Which of these 12 crystals of space group P-6m2 reaches a bulk modulus of 238 GPa, within 9 GPa? Candidates are calculated singly with PET-OMat-S in UPET.

From earlier calculations, the candidates have the following values of mean nearest-neighbour distance.

```
candidate   mean nearest-neighbour distance (Å)
NiPd2IrGe2                                2.520
TaW2C3                                    2.210
InNi3Bi                                   2.547
Cr2AsP                                    2.446
FeNi9                                     2.484
CoRhRu2                                   2.575
Co2NiSiGe                                 2.358
Zr5HfN6                                   2.292
Mg2TeSe                                   2.857
CoNiRu2                                   2.541
MgZr4AlC2                                 2.517
VBC                                       1.857
```

Guide: in earlier results for crystals of space group P-6m2, the bulk modulus is mostly lower where the mean nearest-neighbour distance is larger. Calculating Co2NiSiGe first yields a bulk modulus of 182 GPa. The result is below the target, so we move to a smaller mean nearest-neighbour distance and take TaW2C3, at 2.210 Å. Result: 343 GPa. Linear estimate from the last two results: a mean nearest-neighbour distance of about 2.307 Å. The closest remaining candidate is Zr5HfN6, at 2.292 Å. It gives 233 GPa. The search ends here: this crystal is the one sought, after three runs.